At which biaxial strain in the (001) plane does the density of Cu2ZnSnS4 (I-4) reach 4.571 g/cm³, within 0.005 g/cm³? We answer this with r2SCAN calculations in VASP 6.6.1. Only 0, +1, +2 and +3 % can be chosen as settings for a run.

The first run, at 0 %, gives 4.604 g/cm³. So far the result is too high. We know that stretching a crystal usually lowers its density, and this tells us which side to move to. The next setting is +2 %, and it gives 4.538 g/cm³. From the last two runs, a straight line suggests +1.0 %. We take the nearest available setting, +1 %, and obtain 4.569 g/cm³. This is close enough to 4.571 g/cm³, so the search is complete after three runs.

The table below lists every run described above, in the order in which it was made.

```
strain (%)  density (g/cm³)
0                     4.604
2                     4.538
1                     4.569
```